Which of 15 crystals that contain gallium has a volume per atom of 11.019 Å³, within 0.700 Å³? We calculate the volume per atom for one candidate at a time with PET-MAD-S 1.6 in UPET 0.3.1.

Known mean atomic mass of each candidate:

| candidate | structure | mean atomic mass (u) |
|---|---|---|
| AlGaSbAs | Pm | 73.35 |
| AlGa5Sb6 | P3m1 | 92.18 |
| GaIn3P4 | I-43m | 67.26 |
| Ga3In5N8 | Cmm2 | 55.96 |
| Ga5P4N | Imm2 | 48.65 |
| GaSbTe2Se | Imm2 | 105.13 |
| GaIn3P4 | Pmmm | 67.26 |
| Ga4InSb3P2 | Imm2 | 82.09 |
| Ga2In2SbAs2P | Pm | 83.96 |
| Ga3SbAs2 | I-4m2 | 80.13 |
| GaN | zinc blende | 41.87 |
| AlGa3BiSb3 | Pmm2 | 101.30 |
| Al5Ga3N8 | P3m1 | 28.51 |
| V2GaC | P6_3/mmc | 45.90 |
| AlGa2As2P | Imm2 | 57.87 |

The search relies on a rule for crystals that contain gallium. From earlier results, those with a higher mean atomic mass mostly show a larger volume per atom.

First we calculate V2GaC. The volume per atom is 11.768 Å³.

This is too high. So a crystal with a lower mean atomic mass is next: GaN, with 41.87 u. It gives 11.374 Å³.

This is the crystal the search looked for.